Problem: at which thickness of a film with (100) faces does the mean nearest-neighbour distance of SnO2 (rutile) reach 2.0657 Å, to within 0.0020 Å? This is answered by calculations with SevenNet-0 in SevenNet 0.13.0. Only 4.8, 7.1, 9.5 and 11.9 Å may be used as settings for the runs.

The first run, at 4.8 Å, gives 2.0329 Å. Since the first run was already at an end of the range and came out too low, all remaining settings lie on one side. 7.1 Å is next and gives 2.0508 Å. Continuing in the same direction, at 9.5 Å the result is 2.0595 Å. The last step went the right way but not far enough, so we go on to 11.9 Å. It gives 2.0656 Å. That is close enough to the target, so we stop here.